The question addressed was at what strain along [001] under uniaxial stress the volume per atom of YNi2B2C (I4/mmm) would be 10.80 Å³, with a tolerance of 0.01 Å³. It was answered by a series of PBE calculations in VASP 6.6.1. Runs were possible only at the following settings: -3, -2, -1 and 0 %.

At 0 %, the initial calculation yielded 10.89 Å³. The current value was too high, and because stretching a crystal usually gives it more volume, the search turned to the side this implied. At -2 % the result was 10.83 Å³. A linear estimate from the last two runs placed the target near -3.0 %. The run was made at the closest available setting, -3 %, and gave 10.80 Å³. This value satisfied the tolerance set for the target, and the search finished after three runs in total.